# Biaxial strain in the (0001) plane and the density of SnSeS (P3m1)

The biaxial strain in the (0001) plane is varied until the calculated density of SnSeS (P3m1) comes within 0.007 g/cm³ of 5.318 g/cm³. All runs use SevenNet-0+D3(BJ) in SevenNet. Calculations can be carried out only at the following settings: -1.6, -0.8, 0, +0.8 and +1.6 %.

The first run, at +0.8 %, gives 5.356 g/cm³.

At this stage the result was too high. It is known that stretching a crystal usually lowers its density. Accordingly, the search moved to +1.6 %, where the calculated value was 5.317 g/cm³. This satisfies the tolerance. In total the search comprised two runs.